PBE calculations in GPAW 26.7.0 are run on 9 films that contain indium, one at a time, until one shows a band gap of 1.14 eV within 0.05 eV.

From earlier calculations, the candidates have the following mean nearest-neighbour distances:

| candidate | crystal structure | film | mean nearest-neighbour distance (Å) |
|---|---|---|---|
| ScInS3(10-10) | P6_3/mmc | 3.6 Å | 2.52 |
| InN(110) | zinc blende | 3.6 Å | 2.07 |
| Ta2Al3In3(100) | – | 8 Å, In at the surface | 2.77 |
| Ga2InAs3(010) | Imm2 | 18.7 Å | 2.52 |
| LiInTe2(110) | I-42d | 11.5 Å | 2.76 |
| InTl(110) | Imma | 11.3 Å | 3.31 |
| LiIn2(0001) | CdI2 type | 7.2 Å | 3.09 |
| AlIn(101) | P4/mmm | 12.9 Å | 2.97 |
| AlIn2Sb3(100) | I-4m2 | 9.2 Å | 2.77 |

Earlier results for films that contain indium show that those with a larger mean nearest-neighbour distance mostly have a smaller band gap. This guides the choice.

For AlIn(101), the first candidate, the calculated band gap is 0.00 eV.

The result lies below the target. A crystal with a smaller mean nearest-neighbour distance comes next, InN(110) (2.07 Å), and gives 1.15 eV.

The result meets the target, so this crystal ends the search.